For VInB2O6 (R-3), the question is which biaxial strain in the (0001) plane yields a volume per atom of 10.241 Å³ within 0.020 Å³. Calculations with SevenNet-0, carried out in SevenNet 0.13.0, provide the answer. Calculations are available only at the following settings: -2.4, -1.2, 0, +1.2 and +2.4 %.

Starting at 0 %, the result is 10.144 Å³.

The current value is too low, and the physics offers a clear guide here: stretching a crystal usually gives it more volume. Following this, the search turns to +1.2 %, where the value is 10.244 Å³.

The run at +1.2 % gives 10.244 Å³, which meets the target of 10.241 Å³. In total, two runs were needed.